Of 10 crystals of space group I-42d, which reaches an elastic constant C33 of 61.11 GPa (tolerance 4.00 GPa)? Each candidate is calculated in turn with PBEsol in VASP 6.6.1.

Volume per atom of each candidate, from earlier calculations:

| candidate | volume per atom (Å³) |
|---|---|
| CdSnP2 | 25.1 |
| NaGaS2 | 22.4 |
| LiInTe2 | 32.4 |
| KGaSe2 | 28.4 |
| Mg2ZrO4 | 13.5 |
| AgInTe2 | 33.0 |
| MgCdS2 | 23.6 |
| KGaS2 | 24.7 |
| AlAgO2 | 12.5 |
| CaSiN2 | 11.9 |

Guide for the search: in crystals of space group I-42d, earlier results pair a larger volume per atom mostly with a lower elastic constant C33.

1. The first candidate, KGaS2, gives 27.80 GPa.
2. Since the value is below the target, NaGaS2 follows, with its smaller volume per atom of 22.4 Å³. It gives 30.16 GPa.
3. Being below the target, this result points to a crystal with a smaller volume per atom. AlAgO2, whose volume per atom is 12.5 Å³, gives 141.62 GPa.
4. A larger volume per atom should lower the result. Candidate Mg2ZrO4 (13.5 Å³) gives 97.36 GPa.

End of search, four runs in total. By the results and the rule used to choose candidates, the volume per atom sought lies between 13.5 Å³ and 22.4 Å³. No untried candidate has a volume per atom in this window. Closest: NaGaS2, with 30.16 GPa.